The target is an effective electron mass of 0.15 mₑ, with a tolerance of 0.02 mₑ, among 13 crystals of space group Pm. Each candidate is calculated in turn with LDA in SIESTA. The geometries come from an earlier relaxation with PBEsol.

Listed below is the band gap of the candidates, as found in earlier calculations.

```
candidate      band gap (eV)
Ga6In6SbAs2P9          0.308
Ga6SbAsP4              0.395
Si2GeSnO8              2.107
GaAl3N4                3.719
Al2In2SbAsP2           0.364
AlB3N4                 2.587
Al3GaInAs2P3           0.960
Al2GaIn2As2P3          0.646
Ba2Sc4ZrHfO12          3.284
Ge5SnN8                1.556
MgHgSe2                0.481
Na2TaNbO6              1.988
YSc4InN6               0.409
```

Among crystals of space group Pm, a larger band gap has mostly gone with a larger effective electron mass in earlier results, and the search uses this as a guide. For Al2In2SbAsP2, the first candidate, the result is 0.08 mₑ. Too low. The search turns to Al2GaIn2As2P3, whose band gap of 0.646 eV is larger, and finds 0.11 mₑ. A linear estimate from the last two results gives a band gap of about 1.022 eV. With 0.960 eV, Al3GaInAs2P3 is the closest of the remaining crystals, and it yields 0.14 mₑ. That makes it the crystal sought, and the search stops after three runs.